## Selecting crystals that contain oxygen by their minimum direct gap

Calculations with optB88-vdW in SIESTA 5.4.2 were used to find which of 10 crystals that contain oxygen has a minimum direct gap of 3.41 eV, within 0.09 eV. We calculated one candidate at a time. All structures were first relaxed with HSE06, a method other than the one used here.

Each candidate is listed below with its known mean atomic mass.

| candidate | mean atomic mass (u) |
|---|---|
| V2Zn2O7 (C2/m) | 31.3 |
| TiGeO4 (I-4) | 30.7 |
| Ca2SnO4 (Pbam) | 37.6 |
| Mg2GeO4 (I-42d) | 26.5 |
| ZnSiO3 (R-3) | 28.3 |
| GeSnO4 (I-4) | 42.6 |
| NbAlPb2O6 (Fm-3m) | 63.0 |
| SiGeO4 (I-4) | 27.5 |
| GeCO4 (I-4) | 24.8 |
| BiO2 (C2/c) | 80.3 |

In earlier results for crystals that contain oxygen, crystals whose mean atomic mass is higher mostly have a smaller minimum direct gap. We rely on this trend when selecting candidates.

The first candidate was GeSnO4, with a minimum direct gap of 3.23 eV.

With the result below the target, we turned to V2Zn2O7, whose mean atomic mass of 31.3 u is lower. It yielded 2.75 eV.

The value for V2Zn2O7 moved away from the target, which the rule of thumb did not predict. Other factors besides the mean atomic mass are involved. Since the value was below the target, we chose a crystal with a lower mean atomic mass. The choice was Mg2GeO4, at 26.5 u, which gave 3.36 eV.

It is therefore the crystal that was looked for. The search required three runs.